Solution: a crystal among films with (11-20) faces with a set band gap

Among 8 films with (11-20) faces, we look for one with a band gap within 0.090 eV of 2.745 eV. Calculations with RPBE in SIESTA are run for one candidate at a time.

From earlier calculations we know the mean nearest-neighbour distance of each candidate. These values are collected below.

```json
[
  {"candidate": "Al2PN(11-20)", "crystal structure": "R3m", "film": "3.4 Å", "mean nearest-neighbour distance (Å)": 1.9532},
  {"candidate": "MgSnAs2(11-20)", "crystal structure": "R3m", "film": "8.7 Å", "mean nearest-neighbour distance (Å)": 2.6285},
  {"candidate": "InBP2(11-20)", "crystal structure": "R3m", "film": "3.7 Å", "mean nearest-neighbour distance (Å)": 2.0816},
  {"candidate": "TiMoN2(11-20)", "crystal structure": "P-6m2", "film": "3.5 Å", "mean nearest-neighbour distance (Å)": 1.9902},
  {"candidate": "GaAlP2(11-20)", "crystal structure": "R3m", "film": "3.9 Å", "mean nearest-neighbour distance (Å)": 2.3345},
  {"candidate": "CoAg(11-20)", "crystal structure": "WC type", "film": "6.8 Å", "mean nearest-neighbour distance (Å)": 2.5216},
  {"candidate": "Li3GaIn(11-20)", "crystal structure": "R3m", "film": "4.6 Å", "mean nearest-neighbour distance (Å)": 2.7764},
  {"candidate": "Si2Pb(11-20)", "crystal structure": "P3m1", "film": "6.3 Å", "mean nearest-neighbour distance (Å)": 2.5595}
]
```

The choice is guided by earlier results for films with (11-20) faces, in which a larger mean nearest-neighbour distance mostly comes with a smaller band gap.

Our first choice is TiMoN2(11-20), and its band gap is 0.000 eV. The value falls short of the target, which points to a crystal with a smaller mean nearest-neighbour distance. Al2PN(11-20) has 1.9532 Å, and its calculation gives 2.754 eV. This meets the target: Al2PN(11-20) gives 2.754 eV, close enough to 2.745 eV.